**Nb2W2TeSe7 (Cm): setting density by biaxial strain in the (100) plane**

This search looks for the biaxial strain in the (100) plane at which the density of Nb2W2TeSe7 (Cm) comes to 8.444 g/cm³, to within 0.030 g/cm³. LDA calculations, run in SIESTA 5.4.2. The available settings are -3, -1.5, 0, +1.5 and +3 %, and no others can be run.

The first calculation, at 0 %, returns 8.179 g/cm³. Current result: too low. Because stretching a crystal usually lowers its density, -1.5 % is the setting to try next. The run gives 8.375 g/cm³.

Right direction, not far enough. Next run at -3 %: 8.541 g/cm³. Result of the search: no setting fits. The neighbours -3 % and -1.5 % bracket 8.444 g/cm³, but both lie outside the tolerance. Closest is -1.5 % with 8.375 g/cm³. A straight line through both results crosses 8.444 g/cm³ at roughly -2.1 %.